## Selecting from crystals of space group P-4m2 by their band gap

We look for a band gap of 1.409 eV, to within 0.060 eV, among 11 crystals of space group P-4m2, calculating the candidates one by one with PBEsol in Quantum ESPRESSO 7.5. For each candidate, the formation energy is available from previous calculations and is listed below.

| candidate | formation energy (eV/atom) |
|---|---|
| Hf2ZnCuSi4 | -0.53 |
| NaHfCuN2 | -0.66 |
| Na2MgZnAs2 | -0.52 |
| Li4Zr2SiGeO10 | -2.65 |
| CdZnS2 | -0.71 |
| Al2TeC | -0.02 |
| Hf2TiGeO8 | -2.86 |
| CdSnSe2 | -0.29 |
| GaAs3N4 | 0.59 |
| Na2CdFeAs2 | -0.15 |
| ZnCd2HgTe4 | -0.30 |

Previous results for crystals of space group P-4m2 point to a simple trend, in which those with a higher formation energy mostly have a smaller band gap. The choice of candidates follows this trend. For the first candidate, NaHfCuN2, the calculation gives 0.316 eV. Since this falls short, the next candidate should have a lower formation energy. We take CdZnS2, with -0.71 eV/atom, and get 1.357 eV. The value agrees with the target within the tolerance, and the search is complete after two runs.